To find a crystal with a Young's modulus of 202.7 GPa (tolerance 3.0 GPa) among 12 crystals that contain nickel, we calculated candidates individually with EAM in LAMMPS.

For each candidate, the table below lists the mean nearest-neighbour distance from earlier calculations.

| candidate | mean nearest-neighbour distance (Å) |
|---|---|
| Co3Ni3Cu2 (Pmm2) | 2.490 |
| Fe4Ni3 (C2/m) | 2.429 |
| CoNi3Pd4 (R-3m) | 2.638 |
| CoNiPd4 (P4/nmm) | 2.630 |
| Fe7Ni (Cmmm) | 2.472 |
| Fe2NiPt (Cmmm) | 2.545 |
| Co2NiW3 (P-3m1) | 2.596 |
| FeCo2Ni4 (R-3m) | 2.495 |
| FeCoNiPd (Pmmm) | 2.590 |
| FeCoNi2 (Pmm2) | 2.504 |
| Fe11NiPt4 (Pmmm) | 2.549 |
| Co2NiCu (R-3m) | 2.496 |

Guided by earlier results for crystals that contain nickel, candidates were chosen on the basis that a larger mean nearest-neighbour distance mostly goes with a lower Young's modulus among them.

Starting with Co3Ni3Cu2, we obtain a Young's modulus of 187.8 GPa.

Being too low, the value calls for a smaller mean nearest-neighbour distance. For Fe7Ni, with 2.472 Å, the result is 190.3 GPa.

With the value below the target, we turned to Fe4Ni3, whose mean nearest-neighbour distance is smaller at 2.429 Å, giving 213.0 GPa.

With the results in hand and the search rule applied, the wanted crystal is expected to have a mean nearest-neighbour distance between 2.429 Å and 2.472 Å. Among the candidates not yet tried, none lies in that range, and the search therefore ends here. The closest value was found for Fe4Ni3, namely 213.0 GPa.